# Searching films that contain arsenic for a target electron affinity

Using the unnamed code at the r2SCAN level, we looked for a crystal among 10 films that contain arsenic whose electron affinity is 4.0 eV, within 0.1 eV, one calculation at a time.

For each candidate, the band gap from earlier calculations is as follows:

```
candidate,crystal structure,film,band gap (eV)
CuPbAsO4(010),P-1,11.4 Å,2.3
Mg2As2O7(110),C2/m,10.4 Å,4.3
Ga2AsP(11-20),R3m,5.9 Å,0.6
GaInAs2(11-20),R3m,12.5 Å,1.1
In2AsP(110),I-42d,17.2 Å,1.0
Al5SbAs3P(11-20),R3m,4.0 Å,2.3
RbPb2AsBr2(11-20),P-6m2,8.6 Å,1.0
CdGeAsP(11-20),R3m,10.2 Å,0.2
ZnAl4As4Se(11-20),R3m,6.0 Å,0.7
In2BAs3(100),Imm2,5.9 Å,0.6
```

The choice is guided by earlier results for films that contain arsenic: in these, a larger band gap usually comes with a smaller electron affinity.

First up is In2BAs3(100): its electron affinity comes out at 4.4 eV. The result is above the target, so we moved to GaInAs2(11-20), whose band gap is larger at 1.1 eV. It gives 4.0 eV. This meets the target of 4.0 eV, so it is the crystal in question.